**Share of Tl replaced by K needed for a chosen volume per atom in LiTlIBr (R3m)**

At which share of Tl replaced by K does the volume per atom of LiTlIBr (R3m) reach 29.685 Å³, within 0.020 Å³? We answer this with PBEsol calculations in the unnamed code. We can only run the calculations at 0, 33.3, 66.7 and 100 %.

We start at 66.7 %. The result is 30.002 Å³.

This is too high. One run does not show which way to go, so we try 0 %. It gives 29.687 Å³.

This is within the tolerance, so the search ends.